At what pressure does Co4PdPt3 (Pmmm) have a maximum atomic spin moment of 1.672 μB, within 0.006 μB? LDA runs in SIESTA are used to find out. Geometries were taken from PBEsol relaxations done before these calculations. Runs are possible only at 0, 4, 8, 12 and 16 GPa.

Run one: 16 GPa, giving 1.641 μB. Run one took an extreme setting and fell short. Settings on one side are all that is left. Trying 12 GPa gives 1.669 μB. That is within the tolerance of the target, so the search ends.